Question: which of 12 crystals that contain cadmium has a band gap of 0.695 eV, within 0.100 eV? We calculate the band gap one candidate at a time, using PBEsol in Quantum ESPRESSO. The mean nearest-neighbour distance of every candidate is already known from earlier calculations. Here they are.

| candidate | structure | mean nearest-neighbour distance (Å) |
|---|---|---|
| KCdGeO3F | P-6m2 | 1.95 |
| CdHg2S3 | P3m1 | 2.54 |
| Cd2WMoO8 | P2 | 1.90 |
| Cd4TeSe3 | P-43m | 2.67 |
| CdHg4S5 | R3m | 2.54 |
| MgCd2Se3 | I-4m2 | 2.60 |
| ZnCdSe2O6 | P2_1/c | 1.82 |
| CdHgTeSe | P4/mmm | 2.91 |
| MgZn2CdO4 | Amm2 | 1.99 |
| CdSnS2 | P4/mmm | 2.78 |
| Cd4HgTe5 | Imm2 | 2.82 |
| Cd5Se4S | R3m | 2.60 |

We pick candidates using earlier results for crystals that contain cadmium. In that group, a larger mean nearest-neighbour distance mostly means a smaller band gap.

Candidate 1 is KCdGeO3F. It gives 0.921 eV.

Since the value is too high, we look for a larger mean nearest-neighbour distance. MgZn2CdO4 has 1.99 Å. It gives 0.667 eV.

This crystal matches the target within the tolerance. The search is done.